At what biaxial strain in the (010) plane does the density of states at the Fermi level of RhRu (P2/m) reach 1.117 states/eV per atom, to within 0.005 states/eV per atom? We answer this with rev-vdW-DF2 calculations in VASP 6.6.1. We take the structures as relaxed with PBE, a separate method from the one behind the tabulated values. Calculations are available only at 0, +0.75, +1.5 and +2.25 %, so the answer has to be one of these settings.

We begin at 0 % and obtain 1.093 states/eV per atom. +1.5 % comes next, because the first run sat at an extreme of the range and fell short. It gives 1.155 states/eV per atom.

The linear estimate from the last two runs is about +0.58 %. The nearest setting we can use is +0.75 %, giving 1.120 states/eV per atom. That is close enough to 1.117 states/eV per atom, and the search stops after three runs.